### Searching crystals that contain boron for a target volume per atom

For 16 crystals that contain boron, PBE calculations in the unnamed code determine the volume per atom one crystal at a time until one matches 12.4 Å³ within 0.6 Å³.

Below, we list the mean atomic mass that is already known for each candidate.

| candidate | structure | mean atomic mass (u) |
|---|---|---|
| Sc4BP3 | R-3m | 35 |
| Al2BN3 | P4/mmm | 18 |
| B2C3 | P-6m2 | 12 |
| Li2B3 | P6_3mc | 9 |
| Ru3B5 | P-6m2 | 45 |
| Al3BSb2 | Cmc2_1 | 56 |
| B3I | I4/mmm | 40 |
| BN | I-4m2 | 12 |
| Al3BN2 | P3m1 | 20 |
| Al3BAs4 | Pmm2 | 49 |
| HfB3N | P6/mmm | 45 |
| BaTl2B | P6_3/mmc | 139 |
| HfSi2B2 | Pn-3m | 51 |
| Nb2B3C | P6/mmm | 38 |
| Al2BAs2 | P4/mmm | 43 |
| CaB | R-3m | 25 |

This trend holds for crystals that contain boron in earlier results: as the mean atomic mass gets higher, the volume per atom mostly gets larger. It guides which candidate comes next.

B3I comes first and gives a volume per atom of 16.7 Å³. The result exceeds the target. We pick Al2BN3, with a lower mean atomic mass of 18 u, and obtain 11.6 Å³. The last two results, joined by a straight line, point to a mean atomic mass of about 21 u. Of the candidates left, Al3BN2 lies closest with 20 u. It gives 11.8 Å³. That matches the target of 12.4 Å³ within the tolerance, and the search ends after three runs.